### Search over biaxial strain in the (0001) plane for a target volume per atom of SiGeSn2 (R3m)

At which biaxial strain in the (0001) plane does the volume per atom of SiGeSn2 (R3m) come to 29.54 Å³? The tolerance is 0.08 Å³. Runs are done with PET-OMat-S in UPET. The choice is limited to 0, +1.2, +2.4 and +3.6 %. Runs at other settings are not possible.

The search starts at 0 %, which gives 29.00 Å³.

The value so far is too low. It is known that stretching a crystal usually gives it more volume. So the next setting is +2.4 %. It gives 30.12 Å³.

By a straight line through the last two results, the target lies near +1.2 %. +1.2 % is the closest setting available. It yields 29.55 Å³.

The value is within the tolerance. The target was 29.54 Å³. Runs made: three runs.